This search looks for a formation energy of −0.54 eV/atom, within 0.10 eV/atom, among 13 crystals that contain titanium. Each candidate is calculated in turn, using HSE06 in the unnamed code.

Candidates and their known mean atomic mass:

| candidate | mean atomic mass (u) |
|---|---|
| MgTiF6 (R-3) | 23 |
| TiGeN2O (Cc) | 33 |
| Ti7TaC4 (R3m) | 47 |
| TiAu8 (I4/mmm) | 180 |
| TiAl3 (Cu3Au type) | 32 |
| Ti2Al (P6_3/mmc) | 41 |
| Ti2NiMo (P4/mmm) | 63 |
| Ti5Se4 (I4/m) | 62 |
| TiTaMo4 (Cmmm) | 102 |
| TiNbMo2 (F-43m) | 83 |
| HfTi2Te3 (P-62c) | 110 |
| Zr5TiO6 (P-6) | 50 |
| ZrTiO4 (Pc) | 34 |

The search relies on a rule for crystals that contain titanium. From earlier results, those with a higher mean atomic mass mostly show a higher formation energy.

We start with Ti5Se4. It gives −1.16 eV/atom.

This falls short. The next candidate, TiNbMo2, has a higher mean atomic mass of 83 u. Its result is −0.02 eV/atom.

A straight line through the last two results points to a mean atomic mass of about 73 u. So Ti2NiMo, with 63 u, is next. This gives −0.24 eV/atom.

After three runs, the search stopped without a hit. The expected range for the mean atomic mass is 62 u to 63 u. This follows from the results and the rule used to pick candidates. No untried candidate is inside this range. The best result was −0.24 eV/atom, for Ti2NiMo.